## Finding the biaxial strain in the (11-20) plane that gives Ir (hcp) a chosen Fermi velocity

The question is this. At what biaxial strain in the (11-20) plane does the Fermi velocity of Ir (hcp) reach 5.34 ×10⁵ m/s, within 0.01 ×10⁵ m/s? We answer it with r2SCAN calculations in the unnamed code. Bear in mind that the runs are limited to 0, +1.2, +2.4 and +3.6 %.

At 0 %, the starting point, the value is 5.48 ×10⁵ m/s. The first setting was the outermost one available. Its value was too high. So the remaining choices all lie on one side. We try +2.4 % next and obtain 5.34 ×10⁵ m/s. The target is met, so the search finishes.